We look for a crystal with a density of states near the Fermi level of 0.808 states/eV per atom, give or take 0.020 states/eV per atom, among 11 crystals that contain cobalt. The density of states near the Fermi level is computed for one candidate after another, with PBE+rVV10L in VASP. We took structures that had already been relaxed with PBE.

Below is the mean atomic mass for all candidates, known before the search starts.

| candidate | mean atomic mass (u) |
|---|---|
| FeCo (Cmmm) | 57.4 |
| Fe3CoB2 (Fmm2) | 41.3 |
| AlCo (P2_13) | 43.0 |
| Co3PdSi3Ge (R3) | 55.0 |
| ScCo2 (cubic Laves) | 54.3 |
| FeCoPt (Imm2) | 103.3 |
| Mn6CoIrN2 (Fm-3m) | 60.9 |
| FeCoO3 (R-3) | 32.6 |
| FeCo (R-3m) | 57.4 |
| CoCu (R-3m) | 61.2 |
| FeCo (CsCl type) | 57.4 |

In earlier results for crystals that contain cobalt, the ones whose mean atomic mass is higher mostly have a density of states near the Fermi level that is higher, so the mean atomic mass is a useful guide here.

1. First up is CoCu, with a density of states near the Fermi level of 0.935 states/eV per atom.
2. The result is too high, so the next mean atomic mass should be lower. ScCo2 has 54.3 u. It gives 1.116 states/eV per atom.
3. With ScCo2, the result went the wrong way despite the rule of thumb. The mean atomic mass is not the whole story, but we continue. Being too high, this points towards a lower mean atomic mass. The candidate FeCoO3, with a mean atomic mass of 32.6 u, gives 0.810 states/eV per atom.

That fits the target of 0.808 states/eV per atom, so this crystal is the answer.